Finding the biaxial strain in the (001) plane that gives AlAs (zinc blende) its wanted volume per atom

At which biaxial strain in the (001) plane does the volume per atom of AlAs (zinc blende) reach 22.439 Å³, within 0.040 Å³? Calculations with PBEsol in VASP answer this. Only the settings -3, -2, -1 and 0 % are available for a run, and the search stays within them.

At 0 %, the first calculation yields 22.921 Å³. At this point the value is too high. The next run uses -1 %, because stretching a crystal usually gives it more volume, and it gives 22.689 Å³. A straight line through the last two runs reaches the target at about -2.1 %. The nearest available setting is -2 %, and it gives 22.448 Å³. This lies within the tolerance, so the search stops after three runs.